**Finding the biaxial strain in the (001) plane that gives RuS2 (Pa-3) a target strain normal to the plane**

Calculations with PBEsol in Quantum ESPRESSO are used to find out at which biaxial strain in the (001) plane the strain normal to the plane of RuS2 (Pa-3) equals -0.429 %, to within 0.050 %. Runs are available only at the following settings: -1.5, -0.75, +0.75 and +1.5 %.

Starting at -0.75 %, the calculation returns 0.249 %.

A result that is too high can be corrected with a known relation, namely that a crystal that is stretched in a plane usually gets thinner across it. Following it, the search continues at +0.75 %, which gives -0.229 %.

A linear estimate from the last two results places the target near +1.38 %. The next run is therefore at +1.5 %, the closest setting available, and it gives -0.448 %.

With this result inside the tolerance, the workflow stops, having used three runs in total.